# Searching crystals of space group P4mm that contain ruthenium for a crystal of given shear modulus

Which of 9 crystals of space group P4mm that contain ruthenium has a shear modulus of 103.03 GPa, within 3.00 GPa? The shear modulus is computed one candidate at a time with MACE-MPA-0 in MACE 0.3.16. The volume per atom of every candidate is already known from previous calculations:

```
candidate	volume per atom (Å³)
TiCuRuW	14.3
ZnPdRuPb	16.9
Al2CoRu	12.7
SrHfRu2Si2	20.2
CoIr2RuSi8	14.9
Ti7Al4Ru3	15.7
SrZrRu2Si2	20.4
SrTiRu2Si2	20.1
Al3NiRhRu	13.1
```

The choice uses a trend from earlier results for crystals of space group P4mm that contain ruthenium: where the volume per atom is larger, the shear modulus is mostly lower.

SrHfRu2Si2 goes first and gives a shear modulus of 40.64 GPa. As the value fell short of the target, CoIr2RuSi8, whose volume per atom is smaller at 14.9 Å³, was calculated next and gave 21.53 GPa. That went against the rule of thumb: CoIr2RuSi8 is further from the target, so more than the volume per atom matters. As the value fell short of the target, Al2CoRu, whose volume per atom is smaller at 12.7 Å³, was calculated next and gave 115.31 GPa. A linear estimate from the last two points gives a volume per atom of about 13.0 Å³. Al3NiRhRu (13.1 Å³) is nearest and gives 103.97 GPa. That is the one, so no further candidates need to be checked.